For TiSiC2 (P3m1), I searched for the biaxial strain in the (0001) plane that gives a maximum zone-centre phonon frequency without LO shift of 711.7 cm⁻¹ within 0.8 cm⁻¹, using calculations with PBEsol in VASP. My calculations are limited to the settings -0.75, 0, +0.75 and +1.5 %.

For a starting point I chose 0 %. This gave 720.6 cm⁻¹.

With the value too high and only one point so far, I needed a second run to see the trend. At +1.5 % I got 711.6 cm⁻¹. The run at +1.5 % gave 711.6 cm⁻¹, which is close enough to 711.7 cm⁻¹. In total I needed two runs.